Search over biaxial strain in the (100) plane for a target strain normal to the plane in YCuSe2 (P2_1/c)

The target is a strain normal to the plane of 1.7 % for YCuSe2 (P2_1/c), with a tolerance of 0.3 %. We vary the biaxial strain in the (100) plane and compute each setting with PBEsol in GPAW. Runs are possible only at -3, -1.5, +1.5 and +3 %, and the search therefore stays within this set.

Starting at +3 %, we find −3.3 %.

The current value is too low. Since a crystal that is stretched in a plane usually gets thinner across it, the search moves to −1.5 %, which gives 1.5 %. With this result inside the tolerance around the target of 1.7 %, the search concludes after two runs.